Sought: which of 13 crystals of space group P4mm has a formation energy of -1.8375 eV/atom, within 0.1000 eV/atom. The formation energy is calculated with LDA in SIESTA, one candidate at a time. Earlier calculations give the following values of mean nearest-neighbour distance for the candidates.

```
candidate   mean nearest-neighbour distance (Å)
Cu2PbAsP                                   2.48
CaSnO2                                     2.20
GaInO2                                     2.04
Li2Be2CS                                   2.05
MgSn3O4                                    2.08
Sc2CuAg                                    2.73
Li2Be2GeS                                  2.36
SnPbO2                                     2.24
BaZrNbPbO6                                 2.19
Ag2Au3Pt                                   2.81
Cu3Ag3Au2                                  2.62
MgGeO3                                     1.86
MgZrO3                                     2.01
```

Earlier results for crystals of space group P4mm show that those with a larger mean nearest-neighbour distance mostly have a higher formation energy. This was used to guide the choice.

1. The first candidate is Ag2Au3Pt, with a formation energy of 0.0072 eV/atom.
2. Too high. Next comes SnPbO2, whose mean nearest-neighbour distance is smaller (2.24 Å). Result: -1.4422 eV/atom.
3. A straight line through the last two results puts the target at a mean nearest-neighbour distance of about 2.08 Å. Of those left, MgSn3O4 comes nearest (2.08 Å) and gives -1.8413 eV/atom.

The target of -1.8375 eV/atom is met by this crystal. The search is complete after three runs.